Using PET-OMAD-S in UPET 0.3.1, we look for the biaxial strain in the (010) plane that brings the in-plane stress of Pb4Te2SeS (Pmm2) to -2.33 GPa, allowing a tolerance of 0.20 GPa. No settings other than -1.6, -0.8, +0.8 and +1.6 % were considered in the runs.

At +1.6 %, the initial run returns 1.77 GPa.

The current value is too high, and the physics offers a clear guide here: more stretching needs more tensile stress. Following this, the search turns to -0.8 %, where the value is -1.13 GPa.

A linear estimate from the last two results places the target near -1.79 %. We therefore run at -1.6 %, the closest available setting, and obtain -2.37 GPa.

That result is close enough to the target, so no further runs are needed. In total the search took three runs.